Using UPET with PET-MAD-S 1.6, we calculate the lattice thermal conductivity at 300 K of 12 crystals of space group I-4m2 that contain arsenic, one at a time, until one reaches 33.57 W/(m K) within 1.00 W/(m K). The table below lists the transverse speed of sound for every candidate, taken from earlier calculations.

```json
[
  {"candidate": "AlGa2As3", "transverse speed of sound (km/s)": 2.9},
  {"candidate": "Ga2InSb2As", "transverse speed of sound (km/s)": 2.2},
  {"candidate": "Al2GaSb2As", "transverse speed of sound (km/s)": 2.7},
  {"candidate": "GaIn2SbAs2", "transverse speed of sound (km/s)": 2.2},
  {"candidate": "Al3AsP2", "transverse speed of sound (km/s)": 4.0},
  {"candidate": "Al2GaAsP2", "transverse speed of sound (km/s)": 3.7},
  {"candidate": "Al3Sb2As", "transverse speed of sound (km/s)": 2.8},
  {"candidate": "Al2GaAs2P", "transverse speed of sound (km/s)": 3.3},
  {"candidate": "Al2GaAs3", "transverse speed of sound (km/s)": 3.1},
  {"candidate": "GaIn2As2P", "transverse speed of sound (km/s)": 2.4},
  {"candidate": "Ga2InAsP2", "transverse speed of sound (km/s)": 2.9},
  {"candidate": "Ga2InBi2As", "transverse speed of sound (km/s)": 1.9}
]
```

Among crystals of space group I-4m2 that contain arsenic, a higher transverse speed of sound has mostly gone with a higher lattice thermal conductivity at 300 K in earlier results. We use this to pick candidates. GaIn2SbAs2 comes first, and its lattice thermal conductivity at 300 K is 9.72 W/(m K). Since the value falls short, we try Al2GaAs3, whose transverse speed of sound is higher at 3.1 km/s. It gives 41.04 W/(m K). To bring the value down, the search moves to a lower transverse speed of sound and takes Al3Sb2As (2.8 km/s), which gives 34.25 W/(m K). This is the crystal we were after, which completes the search.